# Reaching a chosen mean nearest-neighbour distance in NiPt5SiGe3 (Amm2) by adjusting the shear strain between [010] and [100]

For NiPt5SiGe3 (Amm2), the shear strain between [010] and [100] giving a mean nearest-neighbour distance of 2.459 Å within 0.001 Å is sought through PBEsol calculations in the unnamed code. Within this study, simulations are restricted to 0, +0.75, +1.5 and +2.25 %.

We start at +0.75 % and obtain 2.462 Å.

The value exceeds the target. Since a single run gives no direction, we try +1.5 % next, obtaining 2.458 Å.

The search ends at +1.5 % with 2.458 Å, after two runs.